Tuning the mean nearest-neighbour distance of ZnHgTeSe (Pmm2) by varying the biaxial strain in the (001) plane

The aim was a mean nearest-neighbour distance of 2.6322 Å for ZnHgTeSe (Pmm2), within 0.0020 Å, by varying the biaxial strain in the (001) plane. Calculations used PBE in VASP 6.6.1. Only 0, +1.5, +3 and +4.5 % are available as settings for the runs.

Starting at 0 %, we obtain 2.6205 Å.

It is known that stretching a crystal usually moves its atoms apart. The result so far was too low, so the next setting was +1.5 %. This gave 2.6326 Å.

This lies within the tolerance, which ends the search after two runs.